## Finding the pressure that gives Ce3ZrO8 (C2/m) the wanted maximum zone-centre phonon frequency without LO shift

The task here is to find the pressure at which Ce3ZrO8 (C2/m) has a maximum zone-centre phonon frequency without LO shift of 640.0 cm⁻¹, allowing 3.0 cm⁻¹ either way. The calculations use PBEsol in the unnamed plane-wave code. I can only run the calculation at the following settings: 0, 5, 10 and 20 GPa.

My first run is at 0 GPa. The result is 576.3 cm⁻¹. Since I began at an extreme setting and the value was too low, every remaining candidate lies on one side of it. I therefore move to 10 GPa and obtain 609.5 cm⁻¹. If I draw a straight line through the last two results, it meets the target near 19.2 GPa. I run the closest available setting, 20 GPa, and obtain 638.6 cm⁻¹. That meets the tolerance, and the search is complete.